### Determination of the share of Ge replaced by C that sets the maximum zone-centre vibration frequency of Ge (diamond)

The task is to find the share of Ge replaced by C at which the maximum zone-centre vibration frequency of Ge (diamond) reaches 934.1 cm⁻¹, within 100.0 cm⁻¹. This is determined by calculations with PET-OMAD-S in UPET. Calculations are available only at the following settings: 0, 37.5, 50, 87.5 and 100 %.

The search starts at 87.5 %, with a result of 1220.5 cm⁻¹.
The result exceeds the target. A second run at 50 %, needed to establish the direction, yields 742.9 cm⁻¹.
Of the available settings, 50 % and 87.5 % are neighbours whose results lie on either side of the target of 934.1 cm⁻¹, both outside the tolerance. 50 % gives the closest value, 742.9 cm⁻¹. The target would be reached at about 65 % on a straight line between the two results.